We searched for the share of In replaced by Al that gave GaInSb2 (P3m1) a density of 5.40 g/cm³, within 0.03 g/cm³. The calculations used MACE-MPA-0 in MACE. The available settings were 0, 33.3, 66.7 and 100 %. No others could be used.

The search began at 100 %, which gave 4.73 g/cm³.
The first run sat at the edge of the available settings, and its value came out too low. That left one side to search. 66.7 % came next and gave 4.99 g/cm³.
A linear estimate put the target at about 14 %. The next run used 0 %, the nearest setting. Result: 5.40 g/cm³.
This lay within the tolerance of the target, so we stopped.